The task is to find, among 12 crystals of space group R3, a crystal with a band gap of 0.40 eV, to within 0.10 eV. Each candidate is calculated separately with r2SCAN in GPAW 26.7.0. The following table gives the formation energy of the candidates, taken from earlier calculations.

<table>
<tr><th>candidate</th><th>formation energy (eV/atom)</th></tr>
<tr><td>Zn5CdSe4S2</td><td>-0.8578</td></tr>
<tr><td>Zn2Ge2N3Cl3</td><td>-0.3635</td></tr>
<tr><td>Na2BiSbO6</td><td>-1.5489</td></tr>
<tr><td>TiV2RuO6</td><td>-2.3867</td></tr>
<tr><td>Al3Pd4Pb</td><td>-0.6499</td></tr>
<tr><td>Si7Ge</td><td>0.2000</td></tr>
<tr><td>SiGe4Sn3</td><td>0.2230</td></tr>
<tr><td>BaSrScNbO6</td><td>-3.4122</td></tr>
<tr><td>Al9Co4Ni2</td><td>-0.4583</td></tr>
<tr><td>Zn3Se2S</td><td>-0.8933</td></tr>
<tr><td>BaScNbPbO6</td><td>-2.9672</td></tr>
<tr><td>Si5Ge2PbC4</td><td>0.3381</td></tr>
</table>

The search is guided by earlier results for crystals of space group R3: where the formation energy is higher, the band gap is mostly smaller. The search begins with Zn5CdSe4S2, which gives 1.76 eV. Since the value is above the target, the next choice is Si5Ge2PbC4, whose formation energy is higher at 0.3381 eV/atom. The result is 0.34 eV. With this result the target of 0.40 eV is met, and the search among the crystals is complete.